The question was at which pressure the lattice parameter c of Ti2SnPbO6 (P4/mmm) would reach 7.762 Å, within 0.003 Å, and we answered it with PBEsol calculations in Quantum ESPRESSO. Only the settings 0, 1.5, 3 and 4.5 GPa are admissible for the calculations.

We opened with a run at 0 GPa. It returned 7.819 Å. At this point the value was too high. We knew that pressure usually shortens the lattice parameters, so we moved to 3 GPa, which gave 7.780 Å.

We drew a straight line through the last two points, which hit the target near 4.4 GPa. We ran at 4.5 GPa, the closest setting we had, and got 7.761 Å. That was within the tolerance, so we stopped there.